Searching films that contain oxygen for a target ionisation energy

We are looking for a crystal among 13 films that contain oxygen whose ionisation energy is 6.28 eV, give or take 0.07 eV. Each candidate is calculated separately with r2SCAN+D3(BJ) in the unnamed plane-wave code.

The table below lists the band gap of each candidate, taken from earlier calculations.

| candidate | crystal structure | film | band gap (eV) |
|---|---|---|---|
| HfO2(001) | P2_1/c | 5.2 Å | 4.79 |
| ScGaCu2O4(11-20) | P-3m1 | 4.6 Å | 1.07 |
| MgTiO3(11-20) | R3c | 10.1 Å | 3.30 |
| Nb2O5(010) | Pmmn | 19.3 Å | 1.62 |
| IrO2(110) | I4_1/amd | 5.5 Å | 0.33 |
| Al2O3(10-11) | R-3c | 6.0 Å | 6.05 |
| ZrTiO4(100) | Pmma | 5.8 Å | 2.65 |
| ZrO2(101) | P4_2/nmc | 8.8 Å | 4.20 |
| Sr2HfSnO6(100) | I4/m | 5.6 Å | 3.56 |
| ScTaO4(010) | P2/c | 17.0 Å | 4.56 |
| GaInO3(10-11) | R-3 | 8.6 Å | 1.75 |
| Ag2CO3(001) | P2_1/m | 14.8 Å | 1.10 |
| Sc4Se2SO3(100) | C2 | 4.4 Å | 2.15 |

Within films that contain oxygen, earlier results link the two properties. Crystals with a larger band gap mostly have a higher ionisation energy, and we pick the next candidate with this in mind.

The search begins with Al2O3(10-11). Its ionisation energy is 8.55 eV. Too high. We pick Sc4Se2SO3(100), whose band gap is smaller at 2.15 eV, and obtain 5.60 eV. Fitting a straight line to the last two results gives a band gap of about 3.05 eV. The best match left is MgTiO3(11-20) (3.30 eV), which comes out at 7.31 eV. A linear estimate from the last two results points to a band gap of roughly 2.61 eV. The closest candidate left is ZrTiO4(100), at 2.65 eV, which gives 6.70 eV. The search stops here with no hit. Judging from the results and the selection rule, the band gap of the wanted crystal should lie between 2.15 eV and 2.65 eV, and no candidate left on the list has a band gap in that window. For reference, the nearest value came from ZrTiO4(100): 6.70 eV.